For LiNbS2 (P6_3/mmc), we look for the pressure giving a maximum zone-centre phonon frequency without LO shift of 477.9 cm⁻¹, accepting results within 5.0 cm⁻¹. The calculations use PBEsol in VASP. The workflow supports runs at the following settings only: 0, 3, 6 and 12 GPa.

A first calculation at 0 GPa returns 463.4 cm⁻¹. With the first run at the limit of the range giving too low a value, the remaining settings all lie on one side of it. Of these, 6 GPa is taken next. The result is 512.1 cm⁻¹. A linear estimate from the last two results puts the target at roughly 1.8 GPa, so the next run is at 3 GPa. It gives 489.1 cm⁻¹. Neither 0 GPa nor 3 GPa gives a result within the tolerance, although the target of 477.9 cm⁻¹ lies between their values and no setting exists between them. The best available is 3 GPa with 489.1 cm⁻¹. By straight-line interpolation, the target would be reached at about 1.7 GPa.

All runs from this workflow are summarised in the following table, in order of execution.

| pressure (GPa) | max. phonon at Γ, no LO shift (cm⁻¹) |
|---|---|
| 0 | 463.4 |
| 6 | 512.1 |
| 3 | 489.1 |